## Finding a wanted isotopically pure lattice thermal conductivity at 300 K among crystals of space group P-3m1

We search 10 crystals of space group P-3m1 for one with an isotopically pure lattice thermal conductivity at 300 K of 2.3 W/(m K) to within 0.5 W/(m K), running PBEsol calculations in Quantum ESPRESSO one candidate at a time. Earlier calculations give the transverse speed of sound of each candidate, listed below.

```
candidate  transverse speed of sound (km/s)
Li6NCl3                                 3.8
Zr2SN2                                  3.9
La2SO2                                  3.0
CaCd2As2                                2.3
CaCd2P2                                 2.7
Sc2InN3                                 4.6
Sc2AlN3                                 6.1
Sc2GaN3                                 4.7
La2Se3                                  1.7
Li2ZrN2                                 5.2
```

We let earlier results for crystals of space group P-3m1 guide the choice. In those, the ones with a higher transverse speed of sound mostly have a higher isotopically pure lattice thermal conductivity at 300 K.

First up is Sc2GaN3. Its isotopically pure lattice thermal conductivity at 300 K is 11.1 W/(m K).

That is too high, so the next candidate should have a lower transverse speed of sound: La2SO2, with 3.0 km/s. It gives 11.4 W/(m K).

The rule of thumb does not hold for La2SO2, whose result moved away from the target. Other factors besides the transverse speed of sound matter, so we carry on. We need to come down, so we try a lower transverse speed of sound: La2Se3 at 1.7 km/s, which gives 1.4 W/(m K).

Linear estimate from the last two results: a transverse speed of sound of about 1.8 km/s. The nearest remaining candidate is CaCd2As2, with 2.3 km/s, and it gives 2.4 W/(m K).

That matches the target of 2.3 W/(m K), so this is the crystal we were looking for, found after four runs.